**Reaching a wanted band gap in BaCaTi2O6 (Pmm2): a scan of the biaxial strain in the (100) plane**

Using PBE0+SOC in the unnamed code, we search for the biaxial strain in the (100) plane that gives BaCaTi2O6 (Pmm2) a band gap of 4.26 eV, within 0.03 eV. The crystal structures had been relaxed with HSE06 before these calculations. The choice is limited to -2.4, -1.2, 0, +1.2 and +2.4 %, because runs were possible only at these settings.

The search begins at 0 %, and the result there is 4.53 eV. The value is too high. Since a single run does not show the direction, a second run follows at +2.4 %, giving 4.80 eV. The last two runs give a linear estimate of about -2.4 %. The nearest setting to this is -2.4 %, where the result is 4.26 eV. The difference from the target is within the tolerance, and the search was complete after three runs.